**Selecting among point defects in crystals that contain oxygen by defect formation energy**

The task is to find, among 12 point defects in crystals that contain oxygen, a crystal whose defect formation energy is 2.33 eV within 0.50 eV. Each candidate is calculated in turn with r2SCAN+rVV10, using the unnamed code. The outward shift of the neighbours of every candidate is already known from earlier calculations. The table lists these values.

| candidate | crystal structure | defect | mean outward shift of neighbours (Å) |
|---|---|---|---|
| CdSiSnO5 | C2/c | Cd vacancy, cell of 47 atoms | 0.042 |
| MgMnTeO6 | P312 | O vacancy, cell of 26 atoms | 0.053 |
| SiGeO4 | Cmmm | Si vacancy, cell of 23 atoms | 0.122 |
| LaOF | R-3m | F vacancy, cell of 23 atoms | −0.008 |
| MnNiHO3 | Cmc2_1 | Ni vacancy, cell of 23 atoms | 0.095 |
| LiBiO3 | R-3 | Bi vacancy, cell of 39 atoms | 0.199 |
| BaAg2O2 | I4_1/amd | Ba vacancy, cell of 29 atoms | 0.474 |
| ZrHfO4 | I4_1/a | Hf vacancy, cell of 23 atoms | 0.038 |
| Zr2HfTiO8 | I-42m | Ti-on-Zr antisite, cell of 48 atoms | −0.168 |
| Mg6NiO8 | Fm-3m | Mg vacancy, cell of 29 atoms | 0.077 |
| PbTiO3 | P4mm | Pb-on-Ti antisite, +2% biaxial strain in the (001) plane, cell of 40 atoms | 0.127 |
| NbVO5 | Cm | O vacancy (next to 1 Nb and 2 V), cell of 27 atoms | −0.023 |

Earlier results for point defects in crystals that contain oxygen show that those with a larger outward shift of the neighbours mostly have a higher defect formation energy. This guides the choice of the next candidate. The calculation for the Bi vacancy in LiBiO3, the first candidate, gives 10.04 eV. Too high, so we move to a smaller outward shift of the neighbours. For the O vacancy in NbVO5, with −0.023 Å, the result is 2.51 eV. The match is within the tolerance, so the search over crystals is complete.